Worked exercise: screening crystals that contain tungsten for a given formation energy

The target was a formation energy of -0.44 eV/atom, with a tolerance of 0.02 eV/atom, and the candidates were 8 crystals that contain tungsten. Each run used rev-vdW-DF2 in VASP and covered a single candidate.

From earlier calculations, the volume per atom was available for all candidates, as shown here.

| candidate | structure | volume per atom (Å³) |
|---|---|---|
| WMo3Te4Se3S | Pm | 23.0 |
| Ti3WTe6Se2 | P3m1 | 25.3 |
| WMoTe3Se | P2_1/m | 24.3 |
| WSe3 | ReO3 type | 29.9 |
| ReWS4 | P-6m2 | 17.8 |
| Ta3WTe6Se2 | P3m1 | 25.3 |
| HfW3Te2Se6 | P-6m2 | 22.7 |
| TiWCN | R3m | 10.1 |

Earlier data on crystals that contain tungsten showed a larger volume per atom mostly paired with a higher formation energy. The next candidate was chosen with this in mind.

The search started with HfW3Te2Se6. Its formation energy was -0.54 eV/atom. Since the value was below the target, the search moved to a larger volume per atom with WMoTe3Se, at 24.3 Å³, which gave -0.26 eV/atom. According to a straight line through the two latest points, the target corresponded to a volume per atom near 23.3 Å³. We chose WMo3Te4Se3S, whose volume per atom of 23.0 Å³ came closest, and obtained -0.45 eV/atom. This crystal met the target within the tolerance, and the search ended after three runs.